We wanted to find the biaxial strain in the (11-20) plane at which MgZnTe2 (P3m1) had a mean nearest-neighbour distance of 2.728 Å, give or take 0.001 Å. For that we ran CHGNet 0.3.0 in the chgnet package. Only the settings 0, +1.5, +3 and +4.5 % are admissible for the calculations.

We opened with a run at 0 %. It returned 2.720 Å. At this point the value was too low. We knew that stretching a crystal usually moves its atoms apart, so we moved to +1.5 %, which gave 2.728 Å. So we had hit the target within the tolerance and stopped.